The question here is which of 14 films with (11-20) faces that contain copper has a work function of 4.826 eV, within 0.040 eV, where the work function is calculated with PBE in the unnamed plane-wave code one candidate at a time. For each candidate, the mean nearest-neighbour distance is known from earlier work, and the table below summarises it.

\begin{tabular}{lrrr}
\hline
candidate & crystal structure & film & mean nearest-neighbour distance (Å) \\
\hline
Ni3CuSn2(11-20) & P-6m2 & 8.6 Å & 2.531 \\
Al4NiCu2(11-20) & R3m & 6.9 Å & 2.528 \\
Cu2TeSe(11-20) & P-6m2 & 10.1 Å & 2.469 \\
NaCu4Sb2(11-20) & R-3m & 6.4 Å & 2.587 \\
CuBi(11-20) & NiAs type & 6.6 Å & 2.692 \\
Cu3AgPt(11-20) & R3m & 6.8 Å & 2.526 \\
ZnCuS2(11-20) & P3m1 & 7.5 Å & 2.236 \\
FeCuSeO(11-20) & P3m1 & 3.5 Å & 2.005 \\
CuAuSn2(11-20) & P-6m2 & 8.6 Å & 2.664 \\
Al2Ni3Cu3(11-20) & R-3m & 8.1 Å & 2.442 \\
InCu2Sb(11-20) & P-6m2 & 12.6 Å & 2.608 \\
Zn2Cu5(11-20) & R-3m & 6.6 Å & 2.507 \\
CuPt(11-20) & R-3m & 6.8 Å & 2.593 \\
Al4CuIr(11-20) & R-3m & 6.2 Å & 2.478 \\
\hline
\end{tabular}

Since earlier results for films with (11-20) faces that contain copper show that those with a larger mean nearest-neighbour distance mostly have a smaller work function, we let the mean nearest-neighbour distance guide which candidate comes next.

Starting with Ni3CuSn2(11-20), the work function is 4.445 eV. Because the result is too low, we choose Al2Ni3Cu3(11-20) next, whose mean nearest-neighbour distance of 2.442 Å is smaller. Its value is 4.820 eV. This crystal therefore fulfils the search, which ends after two runs.